The aim is to find which of 15 crystals that contain silicon has a transverse speed of sound of 5.18 km/s, within 0.10 km/s. The transverse speed of sound is calculated for one candidate at a time with MACE-MPA-0 in MACE.

Earlier calculations give the following values of volume per atom for the candidates.

| candidate | volume per atom (Å³) |
|---|---|
| Ti3Co3SiGe2 (P-6) | 13.5 |
| ZrHfSiGeO8 (I-4m2) | 11.6 |
| CoPtSiGe (Pmc2_1) | 14.2 |
| ZnCd3Si2Ge2O12 (P1) | 9.9 |
| Fe2Co4SiPb (R-3m) | 12.7 |
| HfSi2SnO8 (P-1) | 10.1 |
| TiNbSiC (R3m) | 13.7 |
| Si3Ge (R-3m) | 21.1 |
| CoPdSi2 (Pmc2_1) | 13.1 |
| SiGeO4 (Cmmm) | 8.9 |
| Hf2SiGeO8 (Cmm2) | 10.6 |
| NbRuSi (half-Heusler) | 17.7 |
| SrHfSi3O9 (P-6c2) | 14.0 |
| Si5GeSnC5 (P3m1) | 12.7 |
| TiSiGe2O8 (Pmmn) | 9.5 |

Previous results for crystals that contain silicon show volume per atom and transverse speed of sound varying in opposite directions in most cases, those with a larger volume per atom having a lower transverse speed of sound. This was used to direct the search.

The first candidate is NbRuSi, with a calculated transverse speed of sound of 3.52 km/s.

To raise the result, a candidate with a smaller volume per atom is selected: Hf2SiGeO8 (10.6 Å³), giving 3.93 km/s.

The result lies below the target, so SiGeO4, whose volume per atom is smaller at 8.9 Å³, is calculated next. It yields 5.70 km/s.

A linear estimate from the last two results places the target near a volume per atom of 9.4 Å³. The closest remaining candidate is TiSiGe2O8 (9.5 Å³), which gives 5.23 km/s.

This crystal is therefore the one sought.